This entry records the search for the biaxial strain in the (100) plane at which the band gap of Mg2ZnO3 (I4/mmm) reaches 4.30 eV, within 0.01 eV. Each run is an mBJ calculation performed in VASP. The calculations start from structures that had already been relaxed at the PBEsol level. Calculations are available only at the following settings: -1, -0.5, 0, +0.5 and +1 %.

Starting at 0 %, the value obtained is 4.25 eV.

Being too low, this value calls for a second run, since the direction cannot be inferred from one point. At -0.5 % the result is 4.30 eV.

With this result inside the tolerance, the search is complete after two runs.